At which pressure does the maximum atomic spin moment of Co6WMo (P-6m2) come to 0.29 μB, to within 0.01 μB? This question is addressed through PBEsol calculations carried out in FLEUR. Prior to these calculations, the crystal structures had been relaxed with PBE. The runs are restricted to 0, 5, 10, 15 and 20 GPa, and no other settings are available.

The initial run was made at 0 GPa and produced 0.33 μB. The first run used the setting at one end of the range, and its value came out too high. That leaves only the settings on one side, so 5 GPa is tried next. It gives 0.30 μB. This lies within the tolerance of the target, and the search is concluded after two runs.